At which biaxial strain in the (100) plane does the volume per atom of AlIn3Sb4 (Pmm2) come to 32.9 Å³, within 0.1 Å³? We settle this by calculations with PBEsol in VASP 6.6.1. Calculations are available only at the following settings: -1.5, -0.75, 0, +0.75 and +1.5 %.

A first calculation at 0 % yields 33.2 Å³. With the result too high, we can rely on a simple physical fact: stretching a crystal usually gives it more volume. The setting that this suggests next is −1.5 %, and it gives 32.6 Å³. Drawing a straight line through the two most recent results, the target lies at roughly −0.75 %. At the nearest setting, −0.75 %, the result is 32.9 Å³. With that, the target is met within the tolerance, and the search ends.

The following table gathers the runs described in this section, arranged in the order in which they were performed.

\begin{tabular}{lr}
\hline
strain (\%) & volume per atom (Å³) \\
\hline
0 & 33.2 \\
-1.5 & 32.6 \\
-0.75 & 32.9 \\
\hline
\end{tabular}